At which share of Ni replaced by Pd does the volume per atom of Cs2Ni3Se4 (Fmmm) come to 30.7 Å³, within 0.1 Å³? This was determined from PBE calculations performed in CP2K. Runs are available at 0, 33.3, 66.7 and 100 % and at no other settings.

The first calculation, at 100 %, gave 31.3 Å³.

An extreme setting was used for the first run, and its value exceeded the target. The remaining candidates therefore all lay to one side of it. Moving to 66.7 % gave 30.7 Å³. With this value inside the tolerance, the search was concluded.